Which of 15 crystals that contain arsenic has a band gap of 1.78 eV, within 0.07 eV? The band gap is calculated with HSEsol in VASP, one candidate at a time. Structures were relaxed beforehand with PBEsol.

The mean atomic mass of each candidate, known beforehand, is listed below.

```
candidate	mean atomic mass (u)
TiWAs2 (Imm2)	95.39
GaAs (wurtzite)	72.32
InAs (P4/mmm)	94.87
AlInAs2 (P3m1)	72.91
RhAsTe (P2_13)	101.81
Al3SbAs2 (I-4m2)	58.76
GaIn2Sb2As (P3m1)	102.97
BAs (zinc blende)	42.87
SrEuAsI (R3m)	110.35
AlIn4As5 (Cm)	86.09
In3As2P (C222_1)	87.55
InAs (Cmcm)	94.87
CuAsS2 (P3m1)	50.65
SbAsTe2S (R3m)	96.79
Zn6As2PBr3 (P1)	67.73
```

The mean atomic mass serves as a guide here, since earlier results for crystals that contain arsenic show that a higher mean atomic mass mostly comes with a smaller band gap. Starting with InAs (P4/mmm), the band gap comes out at 0.00 eV. Since that is too low, BAs, with a lower mean atomic mass of 42.87 u, is next. Result: 1.80 eV. This is the crystal that was looked for. Total: two runs.